Goal: a volume per atom of 16.66 Å³, within 0.90 Å³, among 15 crystals of space group C2/m. The volume per atom comes from HSE06 calculations in VASP 6.6.1, one candidate at a time. The candidates and their known mean atomic masses are:

| candidate | mean atomic mass (u) |
|---|---|
| MgVSe2 | 58.30 |
| YCu3Bi2O6 | 66.12 |
| LaYSi2O7 | 36.00 |
| Sr2ScRuO6 | 41.73 |
| Ba2TaBiO6 | 76.06 |
| SrCa2Te3 | 91.76 |
| ZnPb4Te5 | 153.22 |
| MgVS2 | 34.84 |
| Sc5GaN6 | 31.55 |
| MgVO2 | 26.81 |
| SiO2 | 20.03 |
| Ca2YRuO6 | 36.61 |
| LiN3 | 12.24 |
| Sr2AgAuO4 | 68.01 |
| KTlO | 86.49 |

The choice is guided by earlier results for crystals of space group C2/m. In these, crystals with a higher mean atomic mass mostly also have a larger volume per atom.

1. First candidate: Sc5GaN6, with a volume per atom of 11.08 Å³.
2. Too low, so I pick YCu3Bi2O6, whose mean atomic mass is higher at 66.12 u. Its result is 16.49 Å³.

With this, the crystal that meets the target of 16.66 Å³ is found, and the search ends.